Which of 11 crystals of space group C222 that contain oxygen has a band gap of 2.9 eV, within 0.2 eV? The band gap was calculated with LDA in VASP, one candidate at a time. The table lists the volume per atom of the candidates, as obtained in earlier calculations.

```
candidate,volume per atom (Å³)
ZrHfSi2O8,11.1
Nb3WO8,11.1
Zr3HfO8,13.8
Si2SnO6,15.9
Zr2HfTiO8,13.1
NbV3O8,11.0
TiSn3O8,12.9
Ge2SnO6,17.9
Nb3VO8,11.0
HfSi2O6,16.7
TiGe2O6,17.3
```

For crystals of space group C222 that contain oxygen, previous calculations suggest a simple rule: where the volume per atom is larger, the band gap is mostly larger. The next candidate is picked accordingly.

The search begins with Zr3HfO8, which gives 4.0 eV. Since the value is too high, the next candidate should have a smaller volume per atom. That is Zr2HfTiO8, at 13.1 Å³, and it yields 3.0 eV. Zr2HfTiO8 meets the target with 3.0 eV, after two runs.